Runs with PBE in GPAW 26.7.0 search for the strain along [11-20] under uniaxial stress that brings the volume per atom of GaAs (wurtzite) to 24.305 Å³, within 0.020 Å³. The available settings are 0, +1.2, +2.4 and +3.6 %, and nothing in between can be run.

At 0 %, the first result is 23.977 Å³.
Because stretching a crystal usually gives it more volume, a value that is too low calls for a move toward +1.2 %. There the result is 24.138 Å³.
Drawing a straight line through the last two results puts the target at about +2.4 %. The run at +2.4 %, the nearest setting, gives 24.309 Å³.
That meets the target: +2.4 %, with 24.309 Å³, after three runs.